Target: maximum gap near the Fermi level of 1.94 eV ± 0.10 eV among 8 point defects in crystals that contain chlorine. Candidates are calculated one by one with r2SCAN in GPAW 26.7.0.

The table lists the change in volume per atom of each candidate, taken from earlier calculations.

```
candidate	crystal structure	defect	change in volume (%)
PbCl2	Pnma	12.5% Sb	3.0
YBi2ClO4	P4/mmm	I-doped, cell of 32 atoms	3.1
SrCl2	fluorite	12.5% Se	2.4
AgCl	rock salt	25% Mg	2.7
Ca2AsCl	P3m1	Se-doped, cell of 36 atoms	-0.1
RbCl	R-3m	25% Ba, +1% biaxial strain in the (111) plane	-0.3
CaCl2	Pnnm	25% Sb	3.6
CsClO3	P2_1/m	25% Se	1.1
```

Earlier results for point defects in crystals that contain chlorine show that those with a larger change in volume per atom mostly have a smaller maximum gap near the Fermi level. This guides the choice of the next candidate.

1. The first candidate is SrCl2 with 12.5% Se. Its maximum gap near the Fermi level comes out as 4.24 eV.
2. Above target. Next is CaCl2 with 25% Sb, with a larger change in volume per atom of 3.6 %: 1.95 eV.

This crystal matches the target within the tolerance, which ends the search after two runs.